At which strain along [11-20] under uniaxial stress does the minimum direct gap of WMoSe3S (P3m1) reach 1.16 eV, within 0.01 eV? Calculations with LDA in SIESTA answer this. All structures were first relaxed with PBE+D3(BJ). The calculations here used those structures. The calculations can be done at -1, 0, +1 and +2 % only.

The search begins at 0 %, with a result of 1.11 eV.

This is too low. One run does not show which way to go. So a second run is made at +1 %. It gives 1.07 eV.

The last two runs suggest, on a straight line, about −1.2 %. So the next run is at −1 %, the nearest setting. It gives 1.16 eV.

The result lies within the tolerance. No further runs are needed.